### Solution sheet: thickness of a film with (001) faces and the mean nearest-neighbour distance of HfN (rock salt)

For HfN (rock salt), the mean nearest-neighbour distance should be 2.1999 Å, within 0.0050 Å. Which thickness of a film with (001) faces gives this? MACE-MPA-0 calculations in MACE are used to find out. The available settings are 4.5, 9, 13.5 and 18 Å, and no others.

We begin at 18 Å and get 2.2293 Å. The first run sat at an end of the range. Its value was too high. So only the settings on one side are left. We try 13.5 Å next and get 2.2191 Å. Right direction, not far enough. We continue to 9 Å and get 2.1985 Å. That is close enough. The search took three runs.